**Finding the biaxial strain in the (001) plane that gives Ba2HfTiO6 (Pmm2) a target volume per atom**

This search asks at which biaxial strain in the (001) plane the volume per atom of Ba2HfTiO6 (Pmm2) reaches 14.10 Å³, within 0.04 Å³. PBEsol calculations in VASP answer it. A run is possible at -2.4, -1.2, 0, +1.2 and +2.4 %, and at no setting in between or beyond.

At 0 %, the first calculation yields 13.64 Å³.

The value so far is too low. Since stretching a crystal usually gives it more volume, the search moves to +2.4 %, which gives 14.08 Å³.

This lies within the tolerance, so the search stops.